Among 12 crystals with the wurtzite structure, which one reaches a Fermi velocity of 4.420 ×10⁵ m/s within 0.200 ×10⁵ m/s? The Fermi velocity is calculated for a single candidate at a time, using PBE in VASP 6.6.1.

From earlier calculations, the volume per atom of each candidate is already known, and the table below lists these values.

```
candidate,volume per atom (Å³)
CdAs,27.538
WC,12.684
MnN,9.965
CuSe,20.814
CuO,11.610
RhGe,20.689
AgTe,31.346
CdSb,33.120
MoN,11.858
WAs,17.415
TaAs,20.461
NbP,19.661
```

Within crystals with the wurtzite structure, earlier results show the volumes per atom and Fermi velocities mostly rising together, with a larger volume per atom usually meaning a higher Fermi velocity. This is what guides our choice. CdAs goes first, with a Fermi velocity of 6.164 ×10⁵ m/s. To bring the result down, we choose TaAs, whose volume per atom is smaller at 20.461 Å³. The calculation gives 2.396 ×10⁵ m/s. The value is too low. CuSe has a larger volume per atom, namely 20.814 Å³, so it comes next, giving 4.491 ×10⁵ m/s. The result for CuSe, 4.491 ×10⁵ m/s, is close enough to 4.420 ×10⁵ m/s. It took three runs.